Calculations with PBEsol in VASP 6.6.1 are used to determine the pressure at which K2ZrWO6 (P4/mmm) attains a lattice parameter a of 3.9863 Å, to within 0.0040 Å. The calculations, however, can be carried out only at the settings 0, 3, 6, 9 and 12 GPa, and the answer must therefore be sought among these values.

A first calculation at 3 GPa yields 4.0038 Å. It is known that pressure usually shortens the lattice parameters. With the current value too high, this fixes the side on which the search must continue, and the run with 6 GPa returned 3.9844 Å. That is close enough to 3.9863 Å, so no further run is needed. The setting that gives exactly 3.9863 Å lies, by interpolation between the runs, at about 5.71 GPa.